Which of 12 crystals of space group Amm2 has a net spin moment per atom of 1.24 μB, within 0.05 μB? We calculate the net spin moment per atom for one candidate at a time with PBE in Quantum ESPRESSO. The following table summarises what earlier calculations tell us about the density of states near the Fermi level of each candidate.

\begin{tabular}{lr}
\hline
candidate & DOS within 0.2 eV of the Fermi level (states/eV per atom) \\
\hline
Zr2VIr3Si3 & 0.5 \\
Mn3Fe2RuAs3 & 0.5 \\
MnFeNi3Pd3 & 0.7 \\
Co2Pt4Ge3 & 0.7 \\
WMoO5 & 0.3 \\
Zr2VPd3Si3 & 0.5 \\
NaLaNi2O4 & 0.4 \\
Ti2TaCo3Ge3 & 0.8 \\
Zr2VCoH6 & 0.4 \\
MnFeCoPd & 0.8 \\
Zr3VCN3 & 0.4 \\
MgFeSn2H6 & 0.3 \\
\hline
\end{tabular}

Within crystals of space group Amm2, earlier results show the densities of states near the Fermi level and net spin moments per atom mostly rising together, with a higher density of states near the Fermi level usually meaning a larger net spin moment per atom. This is what guides our choice. MnFeCoPd goes first, with a net spin moment per atom of 2.20 μB. The result is above the target, so we pick a crystal with a lower density of states near the Fermi level. Zr2VIr3Si3, at 0.5 states/eV per atom, gives 0.18 μB. To bring the result up, we choose MnFeNi3Pd3, whose density of states near the Fermi level is higher at 0.7 states/eV per atom. The calculation gives 1.21 μB. The value agrees with the target within the tolerance, and the search is complete after three runs.